We seek the strain along [1-100] under uniaxial stress that brings the mean nearest-neighbour distance of GaInSb2 (P3m1) to 2.7443 Å, within 0.0010 Å, using PBE calculations in CP2K. Runs can be made only at -3, -1.5, 0 and +3 %.

Starting at −3 %: 2.7369 Å. It is known that stretching a crystal usually moves its atoms apart. With the value too low, the search moves to 0 %, which gives 2.7524 Å. The linear estimate is about −1.6 %, and the nearest setting available is −1.5 %. It gives 2.7437 Å. That meets the target of 2.7443 Å within the tolerance, so no further run is needed.